The aim was to find, among 15 crystals that contain iron, a crystal with a net spin moment per atom of 0.67 μB within 0.07 μB. Calculations used PBE in CP2K 2026.2, one candidate after another. The structures used here had been relaxed with PBEsol.

Earlier calculations give the density of states near the Fermi level of every candidate. These values are listed below.

```
candidate                  DOS within 0.2 eV of the Fermi level (states/eV per atom)
MnFe3 (Cmmm)                                                                    0.94
MnFeB8 (P2/m)                                                                   0.18
SrHfFe2O6 (R32)                                                                 0.45
SrFe2SnO6 (Fm-3m)                                                               0.32
MnFeSb2O6 (R3)                                                                  0.32
Fe2Ni2CuPt3 (Pmmm)                                                              0.79
FeNi (R-3m)                                                                     0.83
Mg2VFeO6 (P4/mmm)                                                               0.27
Fe2CoPd (P4/mmm)                                                                0.92
Fe3NiPdPt (Amm2)                                                                0.55
LaFeO3 (cubic perovskite)                                                       0.44
MnFe2PtGe2 (P3m1)                                                               0.62
SrFe2Bi2 (I4/mmm)                                                               0.49
FeCoNi (Imm2)                                                                   1.04
Fe6AuPt (P4/mmm)                                                                0.96
```

For crystals that contain iron, earlier results show that the net spin moment per atom is mostly larger where the density of states near the Fermi level is higher. The search made use of this. Fe2CoPd was calculated first. It gives 1.88 μB. The value is too high. The next candidate, LaFeO3, has a lower density of states near the Fermi level of 0.44 states/eV per atom and gives 0.59 μB. A straight line through the last two results points to a density of states near the Fermi level near 0.47 states/eV per atom. The nearest candidate left is SrHfFe2O6 (0.45 states/eV per atom), and it gives 0.61 μB. The result is within the tolerance, so the search ends with this crystal after three runs.